We want to find the thickness of a film with (110) faces at which AlP (zinc blende) has an ionisation energy of 6.011 eV, give or take 0.004 eV. To get there, we run r2SCAN in VASP 6.6.1. For the structures, we started from ones relaxed with PBEsol. Keep in mind that the choices are 3.9, 7.7, 11.6 and 15.5 Å. We can't do a run at any other setting.

At 7.7 Å, the result is 6.062 eV.

That's too high, and from one run we can't tell which way to go, so we try 11.6 Å. It gives 6.019 eV.

The last step helped but fell short. Going on to 15.5 Å, we get 6.010 eV.

That's on target: 15.5 Å gives 6.010 eV, and it took three runs in total.